Calculations with LDA in SIESTA 5.4.2 are used to find at which biaxial strain in the (001) plane the in-plane stress of Na2S (antifluorite) comes to -0.7 GPa, within 0.1 GPa. Only the settings -2, -1, +1 and +2 % can be used.

At +1 %, the first run gives 0.7 GPa. So far the value is too high. We know that more stretching needs more tensile stress. The search therefore moves to -1 % and obtains -0.7 GPa. This value is within the tolerance of the target. The search took two runs in total.